Density of YSc3In4N8 (P3m1) tuned by biaxial strain in the (11-20) plane

Aim of this series: the biaxial strain in the (11-20) plane giving YSc3In4N8 (P3m1) a density of 5.593 g/cm³ within 0.007 g/cm³, found from runs with PBEsol in VASP 6.6.1. We could run the calculations at -3, -2, -1 and 0 %, and at no other settings.

The series began at 0 %, with a result of 5.447 g/cm³.
Since the value was too low and stretching a crystal usually lowers its density, the setting was moved to −1 %. That run gave 5.496 g/cm³.
The last two results, joined by a straight line, put the target near −3.0 %. The next run was at −3 %, the closest available, and gave 5.589 g/cm³.
This result was close enough to the target of 5.593 g/cm³, within the tolerance, and the search was finished.